# Identifying a crystal among crystals of space group R3m that contain nitrogen with a required mean nearest-neighbour distance

Among 14 crystals of space group R3m that contain nitrogen, a crystal with a mean nearest-neighbour distance of 2.0977 Å, within 0.0100 Å, is sought. The candidates are calculated individually with PBEsol in VASP. The mean atomic mass of each candidate is already known and is listed below.

| candidate | mean atomic mass (u) |
|---|---|
| Y2Al2Ga3N7 | 38.50 |
| Sc2Al2InN5 | 32.87 |
| NbVSiN | 46.48 |
| Zr2HfNb2N5 | 61.68 |
| Hf2Nb2N3 | 83.54 |
| TiRuCN | 43.74 |
| AlIn6As2N5 | 66.84 |
| TiNb3C2N2 | 47.33 |
| In2PN | 68.66 |
| Cu3Sn2IN | 81.28 |
| ZrHfN2 | 74.43 |
| TlNO3 | 53.28 |
| ZrHf4CN4 | 87.32 |
| In5SbP2N2 | 78.58 |

In earlier results for crystals of space group R3m that contain nitrogen, the mean atomic mass and the mean nearest-neighbour distance mostly rise together, so that a higher mean atomic mass tends to accompany a larger mean nearest-neighbour distance. This informs the choice of candidate.

1. For the first candidate, ZrHf4CN4, the mean nearest-neighbour distance comes out as 2.2533 Å.
2. The last value being too high, ZrHfN2 follows, with a lower mean atomic mass of 74.43 u. It returns 2.1024 Å.

This is the crystal that was sought, and the search ends here.